**Finding the biaxial strain in the (001) plane at which WMoO6 (Amm2) reaches a chosen band gap**

Using CP2K 2026.2 with PBE, several runs were made to find the biaxial strain in the (001) plane at which WMoO6 (Amm2) has a band gap of 1.50 eV, allowing a difference of 0.02 eV. Calculations can only be carried out at the following settings: -1.6, -0.8, 0, +0.8 and +1.6 %.

The value at 0 %, the first setting tried, is 1.39 eV.

The value is below the target. Since a single run does not show the direction, a second run at -0.8 % is needed, and it gives 1.50 eV.

The result is within the tolerance, so the search is complete after two runs.